We search 9 crystals that contain magnesium for a mean nearest-neighbour distance of 2.232 Å, within 0.040 Å, calculating one candidate at a time with PET-MAD-S 1.6 in UPET.

The mean atomic mass is already known for every candidate and is listed below:

| candidate | structure | mean atomic mass (u) |
|---|---|---|
| MgH2 | Imma | 8.8 |
| RbMgH3 | cubic perovskite | 22.6 |
| Mg6Te5Se | Cmmm | 71.9 |
| Mg3SbAs | P2/c | 53.9 |
| MgHgTe2 | P4/mmm | 120.0 |
| Mg4Si2GeSnN8 | P1 | 28.5 |
| Sr2Li2Mg2O5 | P-3m1 | 28.9 |
| Mg3ScAg4 | P4/mmm | 68.7 |
| MgZn7O8 | Fm-3m | 38.1 |

Among crystals that contain magnesium, a higher mean atomic mass has mostly gone together with a larger mean nearest-neighbour distance in earlier results. This trend, which we apply only within crystals that contain magnesium, guides our choice.

The first candidate is Mg3SbAs, whose mean nearest-neighbour distance comes out at 2.708 Å. The value is too high. A lower mean atomic mass should help, so we take RbMgH3, whose mean atomic mass is 22.6 u, and obtain 2.212 Å. This is the crystal we were looking for, so the search ends here after two runs.